## How the formation energy of Mg3ZnO4 (Cmmm) depends on share of Mg replaced by Ge: status of the search

The question for Mg3ZnO4 (Cmmm) is at which share of Mg replaced by Ge its formation energy reaches -0.729 eV/atom, within 0.080 eV/atom. I am answering it with PBE calculations in GPAW 26.7.0. For this question I am limited to the settings 0, 33.3, 66.7 and 100 %, and I cannot place runs between them.

At 66.7 % I get -1.207 eV/atom. The value is too low so far. With only one point the direction is unknown, so next I calculated at 0 % and got -2.336 eV/atom. From a straight line through the two most recent points, the target should be near 95 %. Running at 100 %, the closest available setting, gives -0.755 eV/atom. This meets the target within the tolerance, so I concluded the search after three runs.